## Adjusting the share of As replaced by Sb until In2AsP (P3m1) has the wanted transverse speed of sound

The task is to find the share of As replaced by Sb at which In2AsP (P3m1) has a transverse speed of sound of 1.49 km/s, within 0.03 km/s. I use SevenNet-0 calculations in SevenNet for it. The available runs cover 0, 33.3, 66.7 and 100 %, with nothing in between.

I start at 0 % and get 2.15 km/s. The first run was made at an extreme of the available settings, and the value obtained was too high. Only the settings on one side therefore remain, and 33.3 % is taken next. It gives 1.90 km/s. From the last two runs, a linear estimate gives about 88 %. The nearest available setting is 100 %, and there I get 1.49 km/s. This lies within the tolerance, so I stop the search.